**Finding a crystal with a chosen formation energy among crystals of space group P4/mmm**

This entry searches 12 crystals of space group P4/mmm for a formation energy of -1.118 eV/atom. A deviation of 0.100 eV/atom is accepted. Each candidate is calculated in turn with PBEsol in the unnamed plane-wave code. The table gives the known mean atomic mass for every candidate.

| candidate | mean atomic mass (u) |
|---|---|
| Sc3AuRu2 | 89.0 |
| HfVGe2 | 93.7 |
| NbMoSi4 | 50.2 |
| BaCaTi2O6 | 36.9 |
| Ti2TaBi | 121.4 |
| HfTiO4 | 48.4 |
| Cd3BN3 | 55.7 |
| In4CoPd | 104.1 |
| InAlN2 | 42.5 |
| InNiAu2 | 141.9 |
| Cs2AuPCl6 | 70.6 |
| CsFeBr4 | 84.7 |

For crystals of space group P4/mmm, the mean atomic mass and the formation energy tend to rise together. A higher mean atomic mass usually means a higher formation energy. The search uses this pattern.

The calculation for In4CoPd comes first. Its formation energy is -0.167 eV/atom. The value is too high. The search moves to a lower mean atomic mass. For Cs2AuPCl6, with 70.6 u, the result is -1.108 eV/atom. This crystal is the one that was looked for.